Using VASP 6.6.1 with PBE, we determined which biaxial strain in the (0001) plane brings the mean nearest-neighbour distance of ScGaN2 (R-3m) to 2.201 Å, allowing a deviation of 0.002 Å. Runs are available at -1, 0, +1 and +2 % and at no other settings.

The first run, at 0 %, gives 2.188 Å.
Because stretching a crystal usually moves its atoms apart, a result that is too low points towards +1 %. The calculation at that setting gives 2.201 Å.
This meets the target within the tolerance, and the search is therefore complete.